## The volume per atom of LuSc2N3 (Immm) as a function of strain along [001] under uniaxial stress

Target: a volume per atom of 12.186 Å³ for LuSc2N3 (Immm), within 0.009 Å³. Setting: strain along [001] under uniaxial stress. Method: r2SCAN in VASP. Calculations are available only at 0, +0.8, +1.6 and +2.4 %.

The search begins at 0 %, with a result of 12.124 Å³.

The value so far is too low. Since stretching a crystal usually gives it more volume, the next run uses +1.6 %. It gives 12.249 Å³.

Drawing a straight line through the last two results points to about +0.79 %. At the nearest setting, +0.8 %, the result is 12.187 Å³.

The tolerance is met, and the search ends here.

All runs described above are listed below in order.

| strain (%) | volume per atom (Å³) |
|---|---|
| 0 | 12.124 |
| 1.6 | 12.249 |
| 0.8 | 12.187 |